**Search over pressure for a given electronic permittivity of Y2InN3 (P-3m1)**

The question is at which pressure the electronic permittivity of Y2InN3 (P-3m1) comes to 8.932, within 0.009. The runs use PBE+D3(BJ)-ATM in the unnamed plane-wave code. Only the settings 0, 5, 10 and 15 GPa can be computed.

Run 1 is at 10 GPa. It gives 8.873.

This is too low. The direction is not yet known, so a second run is made at 5 GPa. It gives 8.928.

The target 8.932 is met within the tolerance. The search ends here.